Which strain along [111] under uniaxial stress gives MgCdGe (half-Heusler) a volume per atom of 22.45 Å³? A result within 0.02 Å³ counts as a hit. Runs are made with HSE06 in VASP 6.6.1. Only a fixed set of settings is available. These are 0, +0.75, +1.5 and +2.25 %.

At 0 %, the first run gives 22.24 Å³. Our value is too low. It is known that stretching a crystal usually gives it more volume. This points to +1.5 % as the next setting. With +1.5 %, the value is 22.45 Å³. The result agrees with 22.45 Å³ within the tolerance. The search ends after two runs.